The question is which pressure brings the density of states near the Fermi level of Ni (fcc) to 1.639 states/eV per atom, within 0.005 states/eV per atom. Calculations with PBE in VASP 6.6.1 answer it. The available settings are 0, 3, 6 and 12 GPa. No others can be run.

At 0 GPa, the first result is 1.692 states/eV per atom. The first setting lay at the edge of the range. The resulting value was too high. The search could only continue in one direction. It continued with 6 GPa. The value there is 1.642 states/eV per atom. This matches the target within the tolerance. The search ends here.